Finding the biaxial strain in the (001) plane that gives TaAl5CuMo (P4/mmm) a wanted mean nearest-neighbour distance

Here we search for the biaxial strain in the (001) plane that gives TaAl5CuMo (P4/mmm) a mean nearest-neighbour distance of 2.6469 Å, within 0.0040 Å, using PBEsol in VASP. Keep in mind that runs can be done at -3, -2, -1 and 0 % and nowhere in between.

Start with 0 %: the result is 2.6732 Å. Because stretching a crystal usually moves its atoms apart, a value that is too high points to -1 %. That run gives 2.6465 Å. This meets the target within the tolerance, and the search ends.